The question is which of 10 crystals that contain iron has a product of resistivity and mean free path of 6.6 ×10⁻¹⁶ Ω m², within 0.2 ×10⁻¹⁶ Ω m². The product of resistivity and mean free path is calculated for one candidate at a time with PBEsol in VASP.

The volume per atom values below come from earlier calculations, one for each candidate.

| candidate | structure | volume per atom (Å³) |
|---|---|---|
| CaFe2P2 | I4/mmm | 13.868 |
| FeNi2Pt | Cmmm | 12.000 |
| FeCoNi2 | I-4m2 | 10.569 |
| LaFe2P2 | I4/mmm | 15.284 |
| FeCoNiPt | Pmm2 | 11.945 |
| FeCoPd2 | P2/m | 12.994 |
| FeCo | I4_1/amd | 10.803 |
| FeCo | CsCl type | 10.964 |
| FeNi3 | P4/mmm | 10.564 |
| FeNi | P4/mmm | 10.753 |

To choose the next candidate, it helps that for crystals that contain iron a larger volume per atom has mostly gone with a larger product of resistivity and mean free path in earlier results.

The first candidate, LaFe2P2, gives 11.3 ×10⁻¹⁶ Ω m².

The value is above the target. A crystal with a smaller volume per atom is needed, so I took CaFe2P2 (volume per atom of 13.868 Å³), and it gives 16.7 ×10⁻¹⁶ Ω m².

With CaFe2P2 the value went the wrong way, contrary to the expected trend. The volume per atom clearly does not determine everything. Since the result is too high, I moved to a crystal with a smaller volume per atom, namely FeNi3 (10.564 Å³), which gives 5.5 ×10⁻¹⁶ Ω m².

The linear estimate from the last two results is a volume per atom of roughly 10.889 Å³. FeCo (CsCl type), with 10.964 Å³, is the closest of those left, and its result is 7.1 ×10⁻¹⁶ Ω m².

A straight line through the last two results puts the target at a volume per atom of about 10.839 Å³. Of the remaining candidates, FeCo (I4_1/amd) is closest, at 10.803 Å³, and it gives 6.6 ×10⁻¹⁶ Ω m².

With this result the crystal counts as a match for 6.6 ×10⁻¹⁶ Ω m², and no further candidates need to be checked.